## Search over biaxial strain in the (0001) plane for a chosen band gap of CdH2O2 (P-3m1)

At which biaxial strain in the (0001) plane does the band gap of CdH2O2 (P-3m1) come to 4.34 eV, within 0.01 eV? Calculations with r2SCAN0 in VASP answer this. The geometries come from an earlier relaxation with PBE+D3(BJ). No values are stored for settings other than -2.4, -1.6, -0.8 and 0 %.

The search opens with a run at -0.8 %, which gives 4.38 eV.

The value is above the target. With only one run, the direction is not yet known, so 0 % is tried next and gives 4.34 eV.

This is within the tolerance, so the search ends here.